Finding the biaxial strain in the (001) plane at which WSe3 (P4/ncc) reaches a target mean nearest-neighbour distance

At which biaxial strain in the (001) plane the mean nearest-neighbour distance of WSe3 (P4/ncc) comes to 2.3421 Å, within 0.0004 Å, is settled here by calculations with r2SCAN+D3(BJ) in VASP. Only the settings -1.5, -1, -0.5 and 0 % were available for the runs.

With 0 % as the first setting, the result is 2.3452 Å. It is known that stretching a crystal usually moves its atoms apart. With the present value too high, the next run therefore uses -1 %, which yields 2.3393 Å. A straight line through the last two runs reaches the target at about -0.53 %. The nearest available setting is -0.5 %, and it gives 2.3422 Å. With 2.3422 Å at -0.5 %, the target of 2.3421 Å is met, after three runs in total.